# Determination of the share of Na replaced by K that yields a target volume per atom in NaMgSb (P4/nmm)

Using UPET 0.3.1 at the PET-OMAD-S level, we search for the share of Na replaced by K at which the volume per atom of NaMgSb (P4/nmm) equals 31.1 Å³ within 0.2 Å³. Calculations could be carried out only at 0, 25, 75 and 100 %.

The search starts at 75 % and returns 30.2 Å³. The first value is below the target, and a single point cannot show the trend. A run at 25 % therefore follows, giving 28.1 Å³. A linear estimate based on the last two runs places the target near 96 %. The closest available setting is 100 %, which yields 31.1 Å³. With this result inside the tolerance, the search is complete after three runs in total.